### Finding the strain along [0001] under uniaxial stress at which Li5AuCl6 (R3) reaches a target minimum direct gap

We look for the strain along [0001] under uniaxial stress at which Li5AuCl6 (R3) has a minimum direct gap of 2.554 eV. A difference of 0.008 eV is allowed. The runs use PBE in CP2K. The choice is limited to -1.2, 0, +1.2 and +2.4 %. A run at a setting in between is not possible.

We begin with +2.4 % and obtain 2.710 eV. The first run used the setting at one end of the range, and its result was too high. Only settings on one side remain. The next run uses +1.2 % and gives 2.680 eV. The step helped, but too little. A run further on, at -1.2 %, gives 2.553 eV. The result lies within the tolerance of the target value. We stop.